# Search for a volume per atom target among crystals of space group C2/c

The task is to find, among 10 crystals of space group C2/c, one with a volume per atom within 0.20 Å³ of 11.66 Å³. Each candidate requires a separate SevenNet-l3i5 calculation in SevenNet.

The mean atomic mass of each candidate is already known and is listed below.

<table>
<tr><th>candidate</th><th>mean atomic mass (u)</th></tr>
<tr><td>LiTaSiO5</td><td>37</td></tr>
<tr><td>NiP2</td><td>40</td></tr>
<tr><td>NiSi</td><td>43</td></tr>
<tr><td>LaYSi2O7</td><td>36</td></tr>
<tr><td>PdP2</td><td>56</td></tr>
<tr><td>GdNbS4</td><td>63</td></tr>
<tr><td>PtP2</td><td>86</td></tr>
<tr><td>CaZnSi2O6</td><td>26</td></tr>
<tr><td>ZnGeO3</td><td>37</td></tr>
<tr><td>CdSi2SnO6</td><td>38</td></tr>
</table>

For crystals of space group C2/c, earlier results indicate that the volume per atom is mostly larger where the mean atomic mass is higher. The search uses this as a guide.

LiTaSiO5 is calculated first. Its volume per atom is 12.35 Å³. The result exceeds the target. The next candidate has a lower mean atomic mass: LaYSi2O7 (36 u), giving 14.22 Å³. Deviation: the result for LaYSi2O7 lies further from the target, although its mean atomic mass suggested otherwise. The mean atomic mass is not decisive by itself. The search is continued. Since the value lies above the target, CaZnSi2O6 is chosen for its lower mean atomic mass of 26 u. It yields 11.57 Å³. The tolerance is met, and this crystal is the one looked for. The search took three runs.